Which of 11 crystals of space group P4/nmm has an effective electron mass of 0.49 mₑ, within 0.01 mₑ? Calculations with PBEsol in Quantum ESPRESSO, one candidate at a time, can find out. Each candidate's band gap has been calculated before, and the values are listed below.

<table>
<tr><th>candidate</th><th>band gap (eV)</th></tr>
<tr><td>KMgSb</td><td>1.3</td></tr>
<tr><td>KMgAs</td><td>1.2</td></tr>
<tr><td>LaTeF</td><td>0.4</td></tr>
<tr><td>LaSF</td><td>1.3</td></tr>
<tr><td>ScInN2</td><td>0.4</td></tr>
<tr><td>NaLaMoO5</td><td>3.0</td></tr>
<tr><td>RbAgS</td><td>0.6</td></tr>
<tr><td>SrLi2TaNbO7</td><td>1.6</td></tr>
<tr><td>LaCuSeO</td><td>1.4</td></tr>
<tr><td>BaLiTeF</td><td>2.5</td></tr>
<tr><td>NaLiO</td><td>3.3</td></tr>
</table>

Previous results offer a hint for crystals of space group P4/nmm: where the band gap is larger, the effective electron mass is mostly larger too. The search starts with SrLi2TaNbO7, which gives 0.43 mₑ. To bring the value up, a crystal with a larger band gap is chosen: BaLiTeF, at 2.5 eV. It gives 0.48 mₑ. That matches the target of 0.49 mₑ, so this crystal is the one sought.